To find the pressure that brings the mean nearest-neighbour distance of Sb4Te3Se3 (C2/m) to 2.862 Å (tolerance 0.003 Å), we ran a series of MACE-MPA-0+D3(BJ) calculations in MACE. Only the settings 0, 1.5, 3 and 6 GPa are accessible in the present set of runs.

At 0 GPa, the initial calculation yields 2.883 Å.

At this stage the result was too high. It is known that pressure usually brings the atoms closer together, so 3 GPa was chosen next, giving 2.855 Å.

Between 0 GPa and 3 GPa the result crosses the target. At 1.5 GPa, the next run gives 2.868 Å.

Linear interpolation between the results for the adjacent settings 1.5 GPa and 3 GPa reaches the target of 2.862 Å at about 2.2 GPa, but no available setting lies there. Both results fall outside the tolerance, and the closer one, 2.868 Å, belongs to 1.5 GPa.